On the biaxial strain in the (110) plane required for a given maximum atomic spin moment of MnFe3 (P4/mmm)

The aim is to find the biaxial strain in the (110) plane at which the maximum atomic spin moment of MnFe3 (P4/mmm) equals 2.536 μB, within a tolerance of 0.030 μB. The calculations use rSCAN in VASP 6.6.1. The crystal structures had been relaxed beforehand with PBE. The set of settings at which calculations were possible is limited to -2, -1, 0, +1 and +2 %.

Calculated at 0 %, the value is 3.023 μB. The value lies above the target. To establish the direction in which to proceed, a second run is made at +1 %, with the result 3.099 μB. This step proved to be in the wrong direction, and the next calculation is made on the other side, at −2 %. The value obtained is 2.521 μB. With this result inside the tolerance, the search is complete after three runs. The runs, when interpolated, suggest that the value would equal 2.536 μB exactly at about −1.94 %.